The aim is to find, by calculation with WC in PySCF 2.15.1, the pressure for which the effective electron mass of LiF (rock salt) equals 0.864 mₑ within 0.004 mₑ. Relaxation of the crystal structures had been carried out with PBEsol before the present calculations. Calculations are available at 0, 3, 6 and 12 GPa and at no other settings.

A first calculation is made at 0 GPa and returns 0.825 mₑ. Too low a value from the first run, made at the end of the available range, leaves only one direction open. The next run therefore uses 6 GPa and gives 0.867 mₑ. Since this falls within the tolerance, the search is complete. By interpolation between the runs, a value of exactly 0.864 mₑ lies at about 5.57 GPa.